**Tuning the share of O replaced by S to reach a chosen volume per atom for Na2O (antifluorite)**

We wanted to find the share of O replaced by S at which the volume per atom of Na2O (antifluorite) came to 23.0 Å³, within 0.4 Å³, and answered this with PET-OMAD-S calculations in UPET. Calculations were limited to the settings 0, 25, 75 and 100 %.

Starting at 75 %, we found 20.6 Å³. The value was too low. Since one run could not tell us the direction, we tried 25 % next and obtained 16.3 Å³. Since the last step had gone the wrong way, we tried 100 % instead, which gave 23.0 Å³. The value was within the tolerance of the target, which ended the search.

The runs, in the order in which they were made, were as follows.

```
share replaced (%)  volume per atom (Å³)
75                                  20.6
25                                  16.3
100                                 23.0
```